### Crystals of space group C222 screened by minimum optical phonon frequency

Starting from 13 crystals of space group C222, candidates were calculated one by one with PBEsol in the unnamed plane-wave code to find one with a minimum optical phonon frequency of 178.6 cm⁻¹, within 4.0 cm⁻¹. Earlier calculations had already given the bulk modulus for every candidate, as shown in the following table.

```json
[
  {"candidate": "Ti2MoSi4Ge2", "bulk modulus (GPa)": 165},
  {"candidate": "AlGa2In3Sb6", "bulk modulus (GPa)": 46},
  {"candidate": "Zr3HfO8", "bulk modulus (GPa)": 185},
  {"candidate": "Ti2TaGe6", "bulk modulus (GPa)": 142},
  {"candidate": "NbMo2Si6", "bulk modulus (GPa)": 209},
  {"candidate": "Zr2HfTiO8", "bulk modulus (GPa)": 187},
  {"candidate": "Ti2VGe6", "bulk modulus (GPa)": 135},
  {"candidate": "TiV2Si6", "bulk modulus (GPa)": 176},
  {"candidate": "Nb2VSi6", "bulk modulus (GPa)": 186},
  {"candidate": "Ta2NbSi2Ge4", "bulk modulus (GPa)": 173},
  {"candidate": "TaW2Ge6", "bulk modulus (GPa)": 181},
  {"candidate": "Ga2InSb3", "bulk modulus (GPa)": 48},
  {"candidate": "Ti2NbGe6", "bulk modulus (GPa)": 139}
]
```

Among crystals of space group C222, a higher bulk modulus mostly went with a higher minimum optical phonon frequency in earlier results, and the search made use of this. The search started from Ti2TaGe6, which gave 92.1 cm⁻¹. Being too low, this pointed to a crystal with a higher bulk modulus. The choice was NbMo2Si6, with 209 GPa, and it gave 176.9 cm⁻¹. This was the crystal that had been looked for, and the search ended after two runs.